Search for MnAu (C2/m): at what biaxial strain in the (100) plane is the density equal to 13.780 g/cm³, within 0.020 g/cm³? Each run is a PBEsol calculation in Quantum ESPRESSO 7.5. Runs are available only at -1.5, -1, -0.5 and 0 %.

Starting at -0.5 % gives 13.662 g/cm³. The value so far is too low. Since stretching a crystal usually lowers its density, the next setting is -1.5 %. It gives 13.833 g/cm³.

The last two runs, joined by a straight line, point to about -1.19 %. The closest available setting is -1 %, which gives 13.748 g/cm³. Result: no setting found. The target, 13.780 g/cm³, sits between the values for the neighbouring settings -1.5 % and -1 %. -1 % is nearest with 13.748 g/cm³. A linear estimate places 13.780 g/cm³ at about -1.19 %.